Here the aim is to find, among 8 crystals of space group P-62m that contain oxygen, one with a band gap of 2.031 eV, within 0.100 eV. The calculations use PBEsol in GPAW 26.7.0 and cover one candidate at a time. Below, the mean nearest-neighbour distance of each candidate is given. All values stem from earlier calculations.

```
candidate,mean nearest-neighbour distance (Å)
TiO,2.0033
LiO,1.7747
Ba2H3NO6,1.3701
ZrO,2.1671
RbO,2.1304
K3Ta3B2O12,1.8431
NaO,1.9373
Rb3Ta3B2O12,1.8534
```

Among crystals of space group P-62m that contain oxygen, the mean nearest-neighbour distance and the band gap mostly move in opposite directions. So a larger mean nearest-neighbour distance points to a smaller band gap. This guides the next choice.

The first candidate is TiO. Its band gap comes out as 0.000 eV. The value is too low. So the search moves to a smaller mean nearest-neighbour distance. The next candidate is LiO (1.7747 Å), which gives 2.024 eV. This crystal fits. Two runs were made in all.